### Screening crystals of space group P3m1 by maximum atomic spin moment

Among 14 crystals of space group P3m1, one with a maximum atomic spin moment of 2.86 μB, within 0.10 μB, is sought. Each candidate gets a separate PBE calculation in CP2K. The crystal structures were relaxed beforehand with PBEsol. The density of states near the Fermi level of every candidate is known from earlier calculations:

```
candidate  DOS within 0.2 eV of the Fermi level (states/eV per atom)
MnCrGeP                                                         0.80
MnCrAsP                                                         0.72
Co3Ru2Mo                                                        1.11
Co3Ru2W                                                         1.11
MnCrBiP                                                         0.61
CoHgSeO                                                         0.75
LaTiO3                                                          0.87
CrMoN2                                                          0.58
CoIr                                                            2.05
FeCoPt                                                          1.11
MnCrSbP                                                         0.56
Mn2CuSe2S                                                       0.37
ZrTiCrN3                                                        0.38
Co2TeO                                                          0.61
```

Among crystals of space group P3m1, earlier results link a higher density of states near the Fermi level to a smaller maximum atomic spin moment in most cases. The search uses this. The first candidate is Co2TeO, with a maximum atomic spin moment of 2.23 μB. Since the result lies below the target, Mn2CuSe2S comes next, with a lower density of states near the Fermi level of 0.37 states/eV per atom. Its value is 4.51 μB. Drawing a straight line through the two latest points gives a density of states near the Fermi level near 0.54 states/eV per atom, so MnCrSbP (0.56 states/eV per atom) is next. It gives 2.89 μB. With this result, the crystal sought is found after three runs.